This experiment determines, with PBEsol in VASP, the strain along [1-100] under uniaxial stress at which Si2Ge (P-3m1) has a maximum zone-centre phonon frequency without LO shift within 0.5 cm⁻¹ of 496.1 cm⁻¹. No setting other than -2.4, -1.2, 0, +1.2 and +2.4 % can be used in the runs.

Starting at +1.2 %, the calculation yields 487.1 cm⁻¹.

Too low. To learn which direction raises it, the next run is at +2.4 %, which gives 485.8 cm⁻¹.

The result moved away from the target, so the direction is reversed and 0 % is tried, yielding 488.5 cm⁻¹.

Not far enough yet. The next setting, -2.4 %, lies further in the same direction and returns 495.9 cm⁻¹.

This meets the target of 496.1 cm⁻¹ within the tolerance, and the search stops here.